I search 13 crystals of space group R-3m for a formation energy of -0.37 eV/atom, within 0.09 eV/atom, calculating each candidate in turn with LDA in VASP.

I start from the known mean atomic mass of the candidates, listed here.

| candidate | mean atomic mass (u) |
|---|---|
| Sn2SeS3 | 68.76 |
| Ga4Ge | 70.30 |
| ScBN2 | 20.95 |
| Mo2N | 68.64 |
| NiIr | 125.46 |
| LiBiF4 | 48.65 |
| Na2CdSe2O6 | 37.48 |
| Zn2TeSe | 84.33 |
| Mn2Co4SnSb | 73.26 |
| Au4C3 | 117.70 |
| Y2ScAlN4 | 38.22 |
| La2GaInAg4 | 111.73 |
| Y2Sc3N5 | 38.27 |

Among crystals of space group R-3m, a higher mean atomic mass has mostly gone with a higher formation energy in earlier results, and this guides my choice.

The search begins with Zn2TeSe. Its formation energy is -0.26 eV/atom.

Too high, so I move to a lower mean atomic mass and pick Mn2Co4SnSb (73.26 u). The result is -0.04 eV/atom.

The rule of thumb fails for Mn2Co4SnSb: its result is further from the target. So the mean atomic mass does not settle it, and I keep searching. Since the last result was too high, a candidate with a lower mean atomic mass was taken. For Sn2SeS3 (68.76 u), -0.46 eV/atom was obtained.

This is the crystal I was looking for, so the search ends here.